At which share of Si replaced by Ge does the lattice parameter a of PtSi (Pnma) reach 5.622 Å, within 0.009 Å? Calculations with PBEsol in VASP 6.6.1 answer this. Runs are available only at 0, 25, 50, 75 and 100 %.

The first run, at 50 %, gives 5.658 Å.
The value is above the target. To find the direction, a second run is made at 25 %, giving 5.628 Å.
The value is close enough to the target, so no further run is needed. The search took two runs.